Finding a crystal with a given formation energy among crystals that contain tungsten

We are looking for a crystal among 14 crystals that contain tungsten whose formation energy is −0.63 eV/atom to within 0.10 eV/atom. The formation energy is calculated for one candidate after another, using PBE in VASP.

To guide the search, we can use the mean atomic mass of each candidate, which is already known and given in the table.

\begin{tabular}{lrr}
\hline
candidate & structure & mean atomic mass (u) \\
\hline
NbCo6W & P-6m2 & 78.8 \\
CoW2C2 & P4/mbm & 90.1 \\
Ta2Co9W & P-3m1 & 89.7 \\
W2MoSi6 & Fmmm & 70.2 \\
TiAl7Rh3W & P312 & 60.8 \\
NbAlWN3 & P-62m & 57.6 \\
TiWO4 & P2/c & 49.3 \\
IrWO4 & Cmmm & 73.3 \\
Ta2NbWS8 & P2/m & 74.6 \\
ZrW5N6 & P-31m & 91.2 \\
Li6WSnS8 & P-42m & 37.5 \\
HfWO5 & Pmm2 & 63.2 \\
CoNiW2 & Pmmm & 121.3 \\
W7Mo & C2/m & 172.9 \\
\hline
\end{tabular}

Earlier results for crystals that contain tungsten show that those with a higher mean atomic mass mostly have a higher formation energy. We used this to guide our choice of candidates.

The calculation for TiAl7Rh3W, the first candidate, gives −0.41 eV/atom. Since we are above the target, we look for a lower mean atomic mass. For TiWO4 it is 49.3 u, and the result is −2.41 eV/atom. The last two results define a straight line, which meets the target at a mean atomic mass of about 59.5 u. Of the remaining candidates, NbAlWN3 with 57.6 u is nearest to this, and it gives −0.65 eV/atom. With this result the crystal meets the requirement, and the search stops.